# Searching phosphorus-doped crystals for a wanted change in volume per atom

Among 15 phosphorus-doped crystals, we look for a change in volume per atom of −1.1 %. A deviation of up to 0.2 % is accepted. Candidates are calculated one by one with PBEsol, using Quantum ESPRESSO 7.5. From earlier calculations, the distance to the site's neighbours of each candidate is known:

```
candidate   crystal structure                                                              defect  mean distance to neighbours (Å)
TaC                 rock salt                                           P-doped, cell of 32 atoms                             2.41
BaSr2Hf3O9             P4/mmm                                           P-doped, cell of 30 atoms                             2.51
Pb2TeS                   R-3m                                           P-doped, cell of 28 atoms                             2.90
IrO2                     Pa-3                                           P-doped, cell of 24 atoms                             2.05
Hf3CN2                  P-3m1                                           P-doped, cell of 24 atoms                             2.42
Nb6AlAs                  Pm-3                                           P-doped, cell of 32 atoms                             2.81
BaSrO2                  P-6m2                                           P-doped, cell of 36 atoms                             2.87
HgSe                      R3m  P-doped, −1.2% biaxial strain in the (111) plane, cell of 32 atoms                             2.44
Ta2C                CdI2 type                                           P-doped, cell of 27 atoms                             2.33
Nb2W3C2N3                P3m1                                           P-doped, cell of 40 atoms                             2.33
BeSiCO                   Pmm2                                           P-doped, cell of 32 atoms                             2.08
TiAl2Mo3C2               P3m1                                           P-doped, cell of 32 atoms                             2.26
Ba2PdO3                  Immm                                           P-doped, cell of 30 atoms                             2.21
Mg2Zn2Se3S               P3m1                                           P-doped, cell of 32 atoms                             2.44
Mg2Ge            antifluorite                                           P-doped, cell of 24 atoms                             2.78
```

Among phosphorus-doped crystals, earlier results link distance to the site's neighbours and change in volume per atom: those with a larger distance to the site's neighbours mostly have a smaller change in volume per atom. This helps us pick.

We calculate P-doped Hf3CN2 first. It gives 3.5 %.

Above the target. Next candidate: P-doped BaSrO2, with a larger distance to the site's neighbours of 2.87 Å. Result: 3.9 %.

For P-doped BaSrO2, the value moved the wrong way. The distance to the site's neighbours alone does not decide the result. We continue. Since the result is too high, we choose a crystal with a larger distance to the site's neighbours. This is P-doped Pb2TeS, at 2.90 Å. Its result is −1.1 %.

This is the crystal we wanted. It took three runs.